At which biaxial strain in the (0001) plane does the electronic permittivity of MoSe2 (P6_3/mmc) come to 14.533, within 0.010? This is answered with calculations using PBE+D3(BJ) in the unnamed code. At settings other than -1.6, -0.8, 0, +0.8 and +1.6 %, no runs could be done.

We start at 0 %, which gives 14.325. This is too low, and one run does not show which way to go, so a second run is made at -1.6 %. It gives 14.281.

The last step led away from the target. Switching to the other side at +0.8 % gives 14.408. The value approached the target but did not reach it, so +1.6 % is tried next and gives 14.528. The result lies close enough to 14.533 to count as a match, and the search stopped here.

For reference, the runs above are listed in the table below in the order they were performed.

| strain (%) | electronic relative permittivity |
|---|---|
| 0 | 14.325 |
| -1.6 | 14.281 |
| 0.8 | 14.408 |
| 1.6 | 14.528 |